Target: a lattice parameter a of 11.984 Å for Ge4Te3S (Cm), within 0.005 Å. Setting varied: share of Ge replaced by Ga. Method: PET-MAD-S 1.6 in UPET 0.3.1. Only the settings 0, 4.17, 6.25 and 12.5 % can be used here, so any value in between has to be judged from these runs.

Run 1 is at 12.5 % and yields 11.884 Å. We began at the edge of the range of settings, and the value fell short. The search can only continue on the remaining side, and the next candidate is 4.17 %, giving 11.967 Å. The last step went the right way but not far enough. Going further, to 0 %, gives 11.986 Å. That meets the target within the tolerance, which ends the search after three runs. For reference, interpolating between the runs puts exactly 11.984 Å at about 0.44 %.